The target is a band gap of 5.351 eV ± 0.200 eV. Among 12 crystals of three elements, candidates are calculated one by one using PBE0@PBE (GPAW). All structures had been relaxed with r2SCAN prior to these calculations.

The candidates and their known mean atomic mass:

```
candidate         structure  mean atomic mass (u)
Si3Ge3N8                 Pm                  29.6
CaBrCl                 P2/m                  51.8
KInS2                  R-3m                  54.5
Cd6TeSe5                 Cm                  99.7
Zr3HfO8                  P1                  48.3
LiInSe2               I-42d                  69.9
Zr3HfSe8              P-4m2                  90.3
RbCaF3     cubic perovskite                  36.5
Pb2SO5                 C2/m                  65.8
LiNbS3                  R3c                  39.2
SiGe3O8                  P2                  31.2
GaAlN2                   Cm                  31.2
```

Candidates are ordered using a trend found earlier for crystals of three elements, in which a higher mean atomic mass mostly goes with a smaller band gap.

Initial candidate: LiNbS3, with 2.425 eV.

The last value lies below the target. Moving to a lower mean atomic mass, Si3Ge3N8 (29.6 u) is calculated, and 5.620 eV is obtained.

Since the result is too high, the next candidate has a higher mean atomic mass. SiGe3O8, with 31.2 u, gives 5.268 eV.

This crystal is therefore identified as the one sought, and no further candidates are examined.